The question here is which of 11 crystals that contain zinc has a band gap of 2.871 eV, within 0.070 eV. We calculate the band gap one candidate at a time, with SCAN in VASP 6.6.1. Before these calculations, the crystal structures had been relaxed with PBEsol. The following table gives the mean atomic mass of each candidate, known before the search starts.

| candidate | structure | mean atomic mass (u) |
|---|---|---|
| Mn3ZnAl5Cu3 | P4mm | 46.3 |
| Lu2ZnO4 | I4/mmm | 68.5 |
| Zn2Al3GaO8 | Cm | 29.2 |
| ZnGeSeC | I2_12_12_1 | 57.2 |
| Ti2ZnPd | P4/mmm | 66.9 |
| MgZn2Te3 | P3m1 | 89.6 |
| InGaZnO4 | R3m | 44.8 |
| Zn2Cd2GeSn3O12 | R3 | 48.8 |
| ZnCo | WC type | 62.2 |
| ScZn2CuS4 | I-42m | 45.9 |
| ZnHg3Te4 | P-43m | 147.2 |

Previous results for crystals that contain zinc show band gap mostly decreasing as mean atomic mass increases, so the candidates are chosen with that in mind.

Our first calculation is for Ti2ZnPd, with a result of 0.000 eV. Since we fell short, the next choice is Zn2Al3GaO8, with a lower mean atomic mass of 29.2 u. Its result is 2.852 eV. Since the value is within the tolerance, this is the crystal the search was meant to find.